Finding the strain along [001] under uniaxial stress at which the density of W2MoO9 (Cmmm) is 5.530 g/cm³, within 0.005 g/cm³, took several PBEsol calculations in VASP, which I describe below. The settings open to us are -0.75, 0, +0.75 and +1.5 %, and no other values can be run.

At 0 %, the first calculation came out at 5.598 g/cm³. Since the value was too high and stretching a crystal usually lowers its density, the sensible next step was +1.5 %. It gave 5.527 g/cm³. Since this lies within the tolerance, the search was complete after two runs. An interpolation between the runs puts exactly 5.530 g/cm³ at around +1.437 %.